Selecting a crystal from the sulfur-doped crystals by its substitution energy

Among 10 sulfur-doped crystals, we searched for one with a substitution energy of 1.264 eV, within 0.100 eV, calculating one candidate at a time with VASP 6.6.1 at the LDA level. Earlier calculations provide the distance to the site's neighbours for every candidate, as summarized below.

```json
[
  {"candidate": "ZrAsBr", "crystal structure": "–", "defect": "S-doped, sheet, cell of 36 atoms", "mean distance to neighbours (Å)": 2.539},
  {"candidate": "GaInSb2", "crystal structure": "R3m", "defect": "S-doped, cell of 28 atoms", "mean distance to neighbours (Å)": 2.566},
  {"candidate": "TaNbVN3", "crystal structure": "P3m1", "defect": "S-doped, cell of 24 atoms", "mean distance to neighbours (Å)": 2.267},
  {"candidate": "PdTeSe", "crystal structure": "P3m1", "defect": "S-doped, cell of 27 atoms", "mean distance to neighbours (Å)": 2.462},
  {"candidate": "HfTaPtSe6", "crystal structure": "–", "defect": "S-doped, sheet, cell of 27 atoms", "mean distance to neighbours (Å)": 2.448},
  {"candidate": "Sc2ZrAs2Se2", "crystal structure": "Pmmm", "defect": "S-doped, cell of 28 atoms", "mean distance to neighbours (Å)": 2.576},
  {"candidate": "K2PtBr6", "crystal structure": "Fm-3m", "defect": "S-doped, cell of 36 atoms", "mean distance to neighbours (Å)": 2.278},
  {"candidate": "YSc2AlN4", "crystal structure": "Pmmm", "defect": "S-doped, cell of 32 atoms", "mean distance to neighbours (Å)": 2.396},
  {"candidate": "Ga2PN", "crystal structure": "P-4m2", "defect": "S-doped, cell of 32 atoms", "mean distance to neighbours (Å)": 2.421},
  {"candidate": "MgZn4CdO6", "crystal structure": "P3m1", "defect": "S-doped, cell of 36 atoms", "mean distance to neighbours (Å)": 2.269}
]
```

In earlier results for sulfur-doped crystals, crystals with a larger distance to the site's neighbours mostly had a lower substitution energy, which guides the selection here. We began with S-doped Sc2ZrAs2Se2, whose substitution energy comes out as −0.529 eV. The value lies below the target, and the next candidate, S-doped YSc2AlN4, has a smaller distance to the site's neighbours of 2.396 Å. It yields 1.207 eV. The search therefore ends with this crystal, which is the one that was sought.